Using tblite with GFN1-xTB, runs at several values of the biaxial strain in the (0001) plane are made until the volume per atom of AlInAsP (R3m) is within 0.060 Å³ of 24.212 Å³. Runs are available only at the following settings: -2, -1, 0, +1 and +2 %.

A first run at −2 % yields 23.069 Å³. At this point the value is too low. We know that stretching a crystal usually gives it more volume. Following that, the next choice is 0 %, and the result is 23.584 Å³. From a straight line through the two latest results, the target should be reached at roughly +2.4 %. At +2 %, the nearest setting available, the result is 24.177 Å³. That is within the tolerance of the target, so the search ends after three runs in total.